One of 12 crystals of two elements is to be found whose heat capacity at 300 K is 24.8 J/(K·mol of atoms), to within 0.1 J/(K·mol of atoms). PET-OMAD-S calculations in UPET treat one candidate at a time.

The table lists the known mean atomic mass of each candidate.

| candidate | structure | mean atomic mass (u) |
|---|---|---|
| InNi | P6/mmm | 87 |
| Zr3Hg | Pm-3n | 119 |
| SrSn | Cmcm | 103 |
| BeCu | CsCl type | 36 |
| TaSi2 | I4/mmm | 79 |
| Ni3Sn | Cu3Au type | 74 |
| SrO | rock salt | 52 |
| BaO | P6_3/mmc | 77 |
| PdIr3 | Cu3Au type | 171 |
| TiZn3 | Cu3Au type | 61 |
| FeSe2 | Pa-3 | 71 |
| HfOs | CsCl type | 184 |

In earlier results for crystals of two elements, mean atomic masses and heat capacities at 300 K mostly rise together. A higher mean atomic mass thus suggests a higher heat capacity at 300 K.

First candidate: Ni3Sn, with 23.9 J/(K·mol of atoms).

To raise the result, the next crystal has a higher mean atomic mass: SrSn, 103 u, giving 25.1 J/(K·mol of atoms).

A straight line through the last two results puts the target at a mean atomic mass of about 96 u. Of those left, InNi (87 u) is nearest and gives 24.2 J/(K·mol of atoms).

All three runs are done, and none gives the wanted crystal. By the search rule and the results, its mean atomic mass should be between 87 u and 103 u, but no untried candidate falls there. The closest result was 25.1 J/(K·mol of atoms), for SrSn.